This entry looks for an electron affinity of 5.1 eV, to within 0.1 eV, among 8 single layers, calculating one candidate at a time with LDA in CP2K 2026.2. For the structures, a prior PBE relaxation was used.

Known band gaps of the candidates, taken from earlier calculations:

```
candidate   band gap (eV)
MgCdCl4             3.924
InCl3               3.507
CrSiS3              0.853
MgZnCd2Cl8          3.859
MgSnP2S6            1.845
ZnCdCl4             3.804
GaCl3               3.626
AlCl3               5.346
```

Among single layers, a larger band gap has mostly gone with a smaller electron affinity in earlier results, so the choice is made with that in mind.

The search starts with InCl3, whose electron affinity comes out at 4.8 eV. Below target, so the next pick is MgSnP2S6, whose band gap, 1.845 eV, is smaller. Result: 4.2 eV. The result for MgSnP2S6 moved away from the target, against the rule of thumb, so band gap is not all that counts. The search goes on. With the value too low, CrSiS3 comes next for its smaller band gap of 0.853 eV, and it gives 5.1 eV. That matches the target within tolerance, and the search ends with this crystal.